We used VASP with PBEsol to work out which pressure gave AuBiSe2 (P3m1) a volume per atom of 25.30 Å³, allowing 0.40 Å³ either way. Only the settings 0, 2, 4 and 8 GPa are admissible for the calculations.

We opened with a run at 0 GPa. It returned 28.65 Å³. At this point the value was too high. We knew that pressure lowers the volume per atom, so we moved to 2 GPa, which gave 26.91 Å³.

A straight line through the last two runs reached the target at about 3.9 GPa. The nearest setting available was 4 GPa, and it gave 25.53 Å³. That fell inside the tolerance, and we were done after three runs.